## Tuning the biaxial strain in the (001) plane to reach a chosen volume per atom in YScV2Si4S4 (I4mm)

Here is the question. At which biaxial strain in the (001) plane does the volume per atom of YScV2Si4S4 (I4mm) reach 16.274 Å³, within 0.030 Å³? We answer it with r2SCAN calculations in VASP. There are runs at 0, +0.8, +1.6 and +2.4 %. Those are the only settings we can use.

First try: 0 %. That gives 16.086 Å³.

Right now we are too low. From physics, stretching a crystal usually gives it more volume. So the next run should use +0.8 %. That run gives 16.259 Å³. This meets the target 16.274 Å³ within the tolerance. No more runs are needed.